At which strain along [010] under uniaxial stress does the volume per atom of Pb3TeSe2 (Immm) come to 31.422 Å³, within 0.030 Å³? To answer this, PET-OMat-S calculations are run in UPET at several settings. Runs are available only at the following settings: -2.4, -1.6, -0.8 and 0 %.

The starting point is 0 %, and the result there is 31.839 Å³. The current result is too high. Since stretching a crystal usually gives it more volume, the next setting is chosen on the side that corrects this, which is -1.6 %. It gives 31.424 Å³. That is close enough to the target of 31.422 Å³, and the search stops after two runs.